At which biaxial strain in the (001) plane does the volume per atom of GaIn3N4 (Pm) come to 14.091 Å³, within 0.030 Å³? This is determined by calculations with PET-OMAD-S in UPET. No settings other than -2, -1, 0, +1 and +2 % can be run.

Starting at 0 %, the result is 14.426 Å³. Status: the value is too high. It is known that stretching a crystal usually gives it more volume. Setting -1 % lies on the side this indicates, and its result is 14.258 Å³. By a linear estimate the target lies at about -2.0 %. The nearest setting, -2 %, is run next and gives 14.091 Å³. The search ends here, since the result is close enough to the target. Total: three runs.

For reference, the following table gives every run made so far, in chronological order.

| strain (%) | volume per atom (Å³) |
|---|---|
| 0 | 14.426 |
| -1 | 14.258 |
| -2 | 14.091 |